## AlGa2B2N5 (Imm2): adjusting biaxial strain in the (001) plane to obtain a required minimum direct gap

For AlGa2B2N5 (Imm2), the question is which biaxial strain in the (001) plane yields a minimum direct gap of 2.941 eV, within 0.010 eV. The answer is sought through LDA calculations performed with CP2K 2026.2. The geometries were not optimised in these runs but taken from relaxations performed with rVV10. Results can be obtained at -3.6, -2.4, -1.2 and 0 %. Intermediate or additional settings are not available.

The run at 0 % returns 2.866 eV.

An extreme setting was used for the first run, and the resulting value fell short of the target. The remaining settings all lie on one side of it. Of these, −1.2 % came next and gave 2.935 eV.

With 2.935 eV at −1.2 %, the requirement is satisfied. In all, two runs were made.